The aim is to find the pressure at which the band gap of Y2InCu3O6 (C2/m) reaches 4.13 eV, to within 0.02 eV. Calculations with DD-RSH-CAM+SOC in the unnamed plane-wave code are used for this. Each structure had first been relaxed with r2SCAN. Only the following settings can be calculated: 0, 4, 8 and 12 GPa.

First run: 4.09 eV at 0 GPa. The search began at one end of the range, where the value came out too low. Moving to the only side left, 8 GPa gives 4.28 eV.

The target lies between the results at 0 GPa and 8 GPa, so the next run is at 4 GPa, between them. It gives 4.19 eV. Between 0 GPa and 4 GPa the result crosses 4.13 eV, but no available setting gets close enough. The nearer of the two is 0 GPa (4.09 eV). A straight-line estimate places the target at about 1.6 GPa.